# Search for a target effective electron mass among crystals that contain zinc

From a set of 14 crystals that contain zinc, a crystal with an effective electron mass of 0.336 mₑ, within 0.009 mₑ, is to be found. For this, PBE calculations in SIESTA are carried out on one candidate after another. The crystal structures had been relaxed with PBEsol beforehand.

Earlier calculations provide the band gap for every candidate. These values are given in the following table.

```
candidate,band gap (eV)
Mg2Zn2CdS5 (R3m),2.01
ZnCdSb2O7 (Imma),0.61
Zn3Ga2O6 (R3m),1.18
MgZnSn2O6 (R3),2.05
Zn3In2O6 (R3m),0.77
Zn2Pb2Te3S (Pm),0.56
ScZn2Al3O8 (R-3m),3.74
MgZnGa4O8 (F-43m),2.94
Zn3Al2O6 (R3m),1.86
MgZnCd2O4 (P3m1),0.43
ZnCdGePbO6 (R3),0.58
Zn3Cd2SeS4 (R3m),1.58
MgZnHF3 (Cmcm),5.28
Zn6Te2SeS3 (P3m1),0.62
```

The choice of the next candidate is guided by earlier results for crystals that contain zinc, in which a larger band gap is mostly accompanied by a larger effective electron mass.

The search starts with MgZnSn2O6, for which the calculation gives 0.238 mₑ. The result lies below the target. Moving to a larger band gap, the next candidate is ScZn2Al3O8 (3.74 eV), which gives 0.354 mₑ. From the last two results, a straight line gives a band gap of about 3.48 eV as the estimate for the target. The candidate closest to it among those remaining is MgZnGa4O8 (2.94 eV), for which the calculation gives 0.259 mₑ. The search was closed after three runs. The range in which the sought band gap should lie, 2.94 eV to 3.74 eV, was inferred from the accumulated results and the guiding rule. No untried candidate falls within it. The closest result was 0.354 mₑ, obtained for ScZn2Al3O8.